This run series determines the share of Ge replaced by Si at which the lattice parameter a of Ge3Sn3N8 (Imm2) reaches 5.937 Å, within 0.008 Å. Each run is a PBEsol calculation in the unnamed plane-wave code. Runs are possible only at the following settings: 0, 33.3, 66.7 and 100 %.

The search starts at 0 %. The result is 6.102 Å. An extreme setting was used first. Its result is too high. This leaves the settings on one side only. The workflow selects 33.3 % from them and obtains 6.043 Å. A linear estimate from the last two runs puts the target near 93 %. The closest setting that can be used is 100 %. It gives 5.932 Å. The result matches the target of 5.937 Å within the tolerance. No further runs are needed.